Looking through point defects in crystals that contain hafnium for a target value of change in volume per atom

Question: which of 8 point defects in crystals that contain hafnium has a change in volume per atom of -1.4 %, within 0.1 %? The change in volume per atom is calculated for one candidate at a time, with rVV10 in the unnamed code.

Each candidate already has a calculated distance to the site's neighbours. These are:

| candidate | crystal structure | defect | mean distance to neighbours (Å) |
|---|---|---|---|
| HfPtTe2Se2 | P3m1 | Sb-doped, cell of 24 atoms | 2.6856 |
| ZrHf3S8 | P-3m1 | Ta-doped, cell of 36 atoms | 2.5151 |
| HfSe2 | CdI2 type | Mn-doped, cell of 27 atoms | 2.5675 |
| Hf2SnSe3S3 | P3m1 | Al-doped, cell of 36 atoms | 2.5030 |
| Hf3Te2 | I4/mmm | 5.56% S | 2.6731 |
| ZrHf2Se4S2 | Cm | As-doped, cell of 27 atoms | 2.6904 |
| Hf2Te3Se | P3m1 | Sb-doped, cell of 24 atoms | 2.8752 |
| Hf3WSe8 | Pmm2 | P-doped, cell of 24 atoms | 2.5490 |

Choice of candidate uses a trend from earlier results: among point defects in crystals that contain hafnium, those with a larger distance to the site's neighbours mostly have a larger change in volume per atom.

Starting with Sb-doped HfPtTe2Se2, the change in volume per atom comes out at -1.0 %.

The result is above target. Next comes Mn-doped HfSe2, whose distance to the site's neighbours is smaller at 2.5675 Å, and it gives -1.5 %.

That matches. Search done after two runs.